A target volume per atom of 31.16 Å³ for In3Sb2P (Imm2), within 0.02 Å³, is approached by varying the strain along [100] under uniaxial stress, with each run computed using PBEsol in VASP. Calculations were restricted to -1.5, -0.75, 0, +0.75 and +1.5 %.

The first run, at 0 %, gives 31.27 Å³.

−1.5 % was tried next, because the value so far was too high and stretching a crystal usually gives it more volume. It gave 31.06 Å³.

The target is estimated at roughly −0.79 % by a straight line through the last two points. The calculation is performed at the nearest available setting, −0.75 %, giving 31.17 Å³.

The result falls within the tolerance, and the search was terminated at this point.